Goal: a mean nearest-neighbour distance of 2.5329 Å (within 0.0010 Å) for Al2InAs3 (P3m1), to be reached by adjusting the strain along [0001] under uniaxial stress. All runs used SevenNet-l3i5 in SevenNet. Runs were possible only at 0, +0.8, +1.6 and +2.4 %.

Run 1 was made at 0 % and gave 2.5171 Å. The value so far was too low. Since stretching a crystal usually moves its atoms apart, the next run used +0.8 %, on the side this pointed to, and gave 2.5234 Å. Right direction, too short a step. Continued to +1.6 %: 2.5300 Å. The change went toward the target but did not reach it. A run further on, at +2.4 %, gave 2.5370 Å. The search stopped without success. Runs at the neighbouring settings +1.6 % and +2.4 % fell on either side of the target, 2.5329 Å, both outside the tolerance. +1.6 % was the closer, with 2.5300 Å. By linear interpolation the target corresponded to about +1.93 %.